## Screening crystals of space group Pm-3m that contain boron for a chosen bulk modulus

We search 11 crystals of space group Pm-3m that contain boron for a bulk modulus of 46 GPa, within 6 GPa, calculating one candidate after another with PET-OMat-S in UPET 0.3.1.

Here is the formation energy of each candidate, as found in earlier calculations.

```
candidate  formation energy (eV/atom)
BaB6                           -0.398
CaB6                           -0.401
TaNb3B4                        -0.619
LaB6                           -0.552
Sc3InB                         -0.394
La3AlB                         -0.021
SrB6                           -0.441
Sc3BBi                         -0.556
Sc3PbB                         -0.518
YRh3B                          -0.788
Ta3NbB4                        -0.657
```

The choice follows a trend seen for crystals of space group Pm-3m that contain boron. Earlier results show that a higher formation energy mostly comes with a lower bulk modulus.

Starting with Sc3BBi, we get 78 GPa. Since that is too high, we choose SrB6, with a higher formation energy of -0.441 eV/atom, and obtain 149 GPa. SrB6 went the wrong way despite its formation energy. So formation energy alone does not decide it, and the search goes on. Since that is too high, we choose Sc3InB, with a higher formation energy of -0.394 eV/atom, and obtain 76 GPa. Above the target, so a higher formation energy is next: La3AlB with -0.021 eV/atom. Result: 45 GPa. This is the crystal we were after, found after four runs.